The biaxial strain in its plane that gives WMoO6 (single layer) a chosen minimum direct gap

The question here is at which biaxial strain in its plane the minimum direct gap of WMoO6 (single layer) reaches 3.91 eV, within 0.02 eV. It is answered with HSE12s calculations in VASP 6.6.1. For this question the available runs cover -0.8, 0, +0.8 and +1.6 % only.

Starting at 0 %, the calculation gives 4.03 eV. That is above the target, but one run alone does not reveal the direction to take. A second run at +1.6 % yields 4.34 eV.

Taking a straight line through the previous two runs, the target falls at about -0.62 %, and the closest setting that can be used, -0.8 %, produces 3.90 eV. This meets the target: at -0.8 % the value is 3.90 eV, found after three runs.